A search over strain along [010] under uniaxial stress for the wanted band gap of InAlN2 (Pna2_1)

The goal is a band gap of 1.762 eV for InAlN2 (Pna2_1), within 0.003 eV. We look for the strain along [010] under uniaxial stress that gives it. The runs use LDA in SIESTA. The structures were relaxed beforehand. That was done with r2SCAN. The catch is that runs exist for -1, 0, +1 and +2 % and for nothing in between.

At 0 %, the first run gives 1.754 eV. The result is too low. We need a second point to see the trend. At −1 % we get 1.769 eV. The search ends without a match. The results for −1 % and 0 % lie on either side of 1.762 eV. These settings are neighbours, and neither is within the tolerance. −1 % is closest, with 1.769 eV. Between them, a straight line crosses the target at about −0.5 %.